## Screening crystals that contain nitrogen for a wanted minimum direct gap

Goal: among 8 crystals that contain nitrogen, find one whose minimum direct gap is 3.512 eV, allowing 0.050 eV either way. We run PBE in CP2K for one candidate at a time. The structures used here come from an earlier relaxation with rev-vdW-DF2. We already have the mean atomic mass for each candidate, so we list it here:

```
candidate         mean atomic mass (u)
AgSbNCl (R3m)                       70
Al2B2AsN3 (Pmm2)                    24
AgBiNCl (R3m)                       92
Al2B4PN5 (Cm)                       17
Al2B2PN3 (Pmm2)                     19
BN (P6_3/mmc)                       12
LaAgNCl (R3m)                       74
AlB3N4 (Pmm2)                       14
```

To choose among the candidates, we lean on earlier results for crystals that contain nitrogen. In those, a higher mean atomic mass mostly came with a smaller minimum direct gap. The first candidate is AgSbNCl, and its minimum direct gap comes out as 1.108 eV. That is too low, so we pick a crystal with a lower mean atomic mass next: BN, whose mean atomic mass is 12 u. It gives 3.531 eV. So this crystal matches within the tolerance, and the search stops here.